## Finding the biaxial strain in the (10-10) plane at which Si5SnC6 (P3m1) reaches a chosen volume per atom

The aim here is to find the biaxial strain in the (10-10) plane at which the volume per atom of Si5SnC6 (P3m1) reaches 11.02 Å³, within 0.03 Å³. This is done with calculations using PBEsol in VASP 6.6.1. Calculations can only be carried out at the following settings: -1.5, -0.75, 0, +0.75 and +1.5 %.

The first run, at 0 %, gives 11.22 Å³.
At this stage the value is too high. Since stretching a crystal usually gives it more volume, the search moved to -0.75 %, and the calculation there gave 11.09 Å³.
A straight line through the last two runs reaches the target at about -1.15 %. The nearest setting available is -1.5 %, which gives 10.96 Å³.
In the end, no setting meets the tolerance. The target of 11.02 Å³ is bracketed by the neighbouring settings -1.5 % and -0.75 %, of which -1.5 % is closer, giving 10.96 Å³. If the result changes linearly between them, the target would be reached at about -1.15 %.